### Which biaxial strain in the (001) plane gives the target in-plane stress for AlInP2 (P-4m2)

The target was an in-plane stress of -0.76 GPa for AlInP2 (P-4m2), with a tolerance of 0.10 GPa, and the setting to find was the biaxial strain in the (001) plane. All runs used PW91 in GPAW 26.7.0. Runs were possible at -1, -0.5, +0.5 and +1 % and at no other settings.

The first run, at +1 %, gave 1.06 GPa. Since more stretching needs more tensile stress and the current value was too high, the next run went to -0.5 %. That run gave -0.51 GPa. The step was in the right direction but too small. Going further to -1 % gave -1.07 GPa. The target of -0.76 GPa could not be reached with the available settings. It sat between the results for the adjacent settings -1 % and -0.5 %, neither of which was within the tolerance. -0.5 % was the closer one, at -0.51 GPa, and linear interpolation suggested about -0.72 %.